This problem asks for the share of In replaced by Al that brings the density of InSe (rock salt) to 6.5 g/cm³, within 0.1 g/cm³. Each run is a PBEsol calculation in the unnamed code. A run may be performed at each of the settings 0, 25, 50, 75 and 100 %, but at no other setting.

The initial calculation at 50 % yields 5.6 g/cm³. The value is too low, and with only one run the direction is undetermined. The second run, at 75 %, gives 5.0 g/cm³.

The change was in the wrong direction. A run on the other side, at 25 %, yields 6.1 g/cm³. A straight line through the last two runs reaches the target at about 7 %. The nearest available setting is 0 %, which gives 6.5 g/cm³. The result agrees with the target of 6.5 g/cm³ within the tolerance, so the search is complete after four runs.